The task in this entry is to find, among 10 crystals that contain germanium, one whose band gap is 0.62 eV within 0.10 eV. Each candidate is calculated separately with WC in GPAW. Before these calculations I relaxed the crystal structures with a different method, PBEsol. I list the candidates with their mean atomic mass, which is known in advance.

```json
[
  {"candidate": "Co5NiSi3Ge3", "structure": "Imm2", "mean atomic mass (u)": 54.63},
  {"candidate": "Li4GeO4", "structure": "Cmcm", "mean atomic mass (u)": 18.27},
  {"candidate": "GeO2", "structure": "P3_221", "mean atomic mass (u)": 34.88},
  {"candidate": "GeSn", "structure": "I-4m2", "mean atomic mass (u)": 95.67},
  {"candidate": "SnGeSiC", "structure": "P3m1", "mean atomic mass (u)": 57.86},
  {"candidate": "Co2Ni2SiGe", "structure": "P3m1", "mean atomic mass (u)": 55.99},
  {"candidate": "GeSnO4", "structure": "Pmmm", "mean atomic mass (u)": 42.56},
  {"candidate": "Ge3PbTe4", "structure": "Cm", "mean atomic mass (u)": 116.94},
  {"candidate": "SiGe2PbO8", "structure": "Cmmm", "mean atomic mass (u)": 42.38},
  {"candidate": "Ge5Sn2Pb3", "structure": "C2", "mean atomic mass (u)": 122.22}
]
```

In earlier results for crystals that contain germanium, crystals with a higher mean atomic mass mostly had a smaller band gap. I rely on this when picking the next candidate.

Co2Ni2SiGe comes first and gives 0.00 eV. The value falls short of the target. Next comes SiGe2PbO8, with a lower mean atomic mass of 42.38 u, and it gives 0.73 eV. From the last two results, a straight line points to a mean atomic mass of about 44.43 u. I take GeSnO4, whose mean atomic mass of 42.56 u is the closest remaining, and get 0.68 eV. The search is complete after three runs, since this is the crystal sought.